The question addressed here is at which pressure the density of LiGaCo2O4 (C2/m) comes to 6.682 g/cm³ within 0.050 g/cm³. Calculations with PBEsol in the unnamed plane-wave code provide the answer. Calculations are available only at the settings 0, 4, 8 and 16 GPa.

A first calculation at 0 GPa yields 5.700 g/cm³.
The value obtained so far is too low. Since pressure raises the density, the next run uses 4 GPa, which gives 5.912 g/cm³.
A straight line through the last two runs reaches the target at about 18.5 GPa. The nearest available setting is 16 GPa, which gives 6.688 g/cm³.
The target of 6.682 g/cm³ is thereby met within the tolerance, and the search ends after three runs.